## ZrTiN2 (P-6m2): setting the density by means of biaxial strain in the (0001) plane

The question addressed here is which biaxial strain in the (0001) plane gives ZrTiN2 (P-6m2) a density of 6.34 g/cm³, with a tolerance of 0.02 g/cm³. The answer is obtained from SCAN calculations in VASP 6.6.1. Calculations are available only at the following settings: -1.5, -0.75, 0, +0.75 and +1.5 %.

The search begins at 0 %, where the result is 6.43 g/cm³.

The present value is too high. As stretching a crystal usually lowers its density, the appropriate next setting is +0.75 %. The calculation at this setting gives 6.35 g/cm³. The result at +0.75 %, 6.35 g/cm³, lies within the tolerance, and the search ends after two runs.